Looking for the shear strain between [010] and [100] that gives VW2N3 (Amm2) the wanted mean nearest-neighbour distance

Goal for VW2N3 (Amm2): find the shear strain between [010] and [100] at which its mean nearest-neighbour distance reaches 2.097 Å, within 0.002 Å. We calculate this with PET-MAD-S 1.6 in UPET. The available settings are limited to 0, +2.25, +4.5 and +6.75 %, and the answer must be sought among these.

The first run, at 0 %, gives 2.133 Å. Since the first run already used an extreme setting and its value was too high, the search can only move one way. +2.25 % is next and gives 2.126 Å. That moved toward the target but fell short, so a run further on at +4.5 % gives 2.112 Å. Drawing a straight line through the last two points puts the target near +6.9 %. So next is +6.75 %: 2.096 Å. Close enough to 2.097 Å, so we're done.

All runs so far, in the order we ran them:

```
strain (%)  mean nearest-neighbour distance (Å)
0                                         2.133
2.25                                      2.126
4.5                                       2.112
6.75                                      2.096
```